To find the share of Ge replaced by Hf for which the density of Si3Ge3N8 (Imm2) is 6.2 g/cm³ (within 0.1 g/cm³), I ran a series of PET-OMat-S calculations in UPET. Only 0, 33.3, 66.7 and 100 % can be used as settings.

At 0 %, the first calculation yields 5.3 g/cm³. The value from the first run, taken at an end of the range, was too low. The settings left to try all lie on the same side of it. Of these, 66.7 % is next, with a result of 6.9 g/cm³. A straight line through the last two runs reaches the target at about 38 %. The nearest available setting is 33.3 %, which gives 6.2 g/cm³. This falls within the tolerance, which ends the search after three runs.